This search looks for the biaxial strain in the (0001) plane that brings the density of LaGaO3 (R-3c) to 7.167 g/cm³, within 0.020 g/cm³, using PBEsol in the unnamed plane-wave code. We can run at 0, +1.2, +2.4 and +3.6 %, nothing in between.

The first run, at 0 %, gives 7.293 g/cm³. Next run: +1.2 %, chosen because the value is too high and stretching a crystal usually lowers its density. It gives 7.178 g/cm³. Target reached within the tolerance after two runs, so no further runs are needed.